Target: a mean nearest-neighbour distance of 2.294 Å for InCo3SnS2 (R-3m), within 0.001 Å. The setting varied is biaxial strain in the (11-20) plane, and the mean nearest-neighbour distance is calculated with PET-OMat-S using UPET 0.3.1. Runs are available only at -1.5, 0, +1.5 and +3 %.

Run 1 was made at 0 % and gave 2.309 Å. The value so far is too high. Since stretching a crystal usually moves its atoms apart, the next run moves to −1.5 %, which gives 2.293 Å. Since this is within tolerance, the search ends after two runs. Between the runs, interpolation puts exactly 2.294 Å at about −1.41 %.